## Selecting from sheets that contain hydrogen by energy above the bulk

Using r2SCAN+rVV10 in VASP, candidates from 8 sheets that contain hydrogen are calculated one after another to find an energy above the bulk of 0.614 J/m², within 0.020 J/m². From earlier calculations, the layer spacings of the candidates are as follows.

```
candidate      form  layer spacing (Å)
SnPHO3     2 layers             6.0830
MgH2O2     2 layers             4.6048
GeH        2 layers             5.0163
CdH2O2     2 layers             4.5834
SiH        2 layers             5.0167
NiH2O2     3 layers             4.4651
FeH2O2     3 layers             4.4725
CoH2O2     2 layers             4.5495
```

Earlier results for sheets that contain hydrogen show that those with a larger layer spacing mostly have a lower energy above the bulk, and this guides the choice. A first calculation, for GeH, yields an energy above the bulk of 0.180 J/m². This is too low, so a crystal with a smaller layer spacing is next: NiH2O2, with 4.4651 Å. It gives 0.721 J/m². Linear estimation from the last two results suggests a layer spacing of about 4.5741 Å. With 4.5834 Å, CdH2O2 is the nearest candidate left. It yields 0.624 J/m². Its value matches the target of 0.614 J/m² within the tolerance, so the search ends here.